I want to find the biaxial strain in the (0001) plane at which WSe2 (P6_3/mmc) has a strain normal to the plane of 0.190 %, within 0.040 %. For this, I run PBE+D3(BJ) calculations in VASP. The set of settings I can compute is fixed to -1, -0.5, +0.5 and +1 %, and no other setting can be checked.

The first run, at +1 %, gives -0.378 %. The last run left the value too low. Given that a crystal that is stretched in a plane usually gets thinner across it, the next setting should be +0.5 %. With it I get -0.191 %. The linear estimate from the last two runs is about -0.52 %. The closest setting is -0.5 %. It gives 0.202 %. This is close enough to 0.190 %, so no further run is needed.

All runs described so far are summarized below in the order in which I carried them out.

```
strain (%),normal strain (%)
1,-0.378
0.5,-0.191
-0.5,0.202
```